At which pressure does the change in volume per atom of ZrTi3O8 (P-4m2) come to −2.2 %, within 0.3 %? This is determined here with rigid-ion Morse calculations carried out in LAMMPS. Runs can be carried out only at 4, 8, 12 and 16 GPa, so the answer has to be found among these settings.

The search begins at 8 GPa, where the result is −3.9 %. The result so far is too low, but with only one point the direction of change is not yet known. A second run at 12 GPa gives −5.6 %.

The last two runs define a straight line that crosses the target at about 4.0 GPa. Of the available settings, 4 GPa is closest, and it yields −2.0 %. The value now agrees with the target of −2.2 % within the tolerance, and the search is complete after three runs.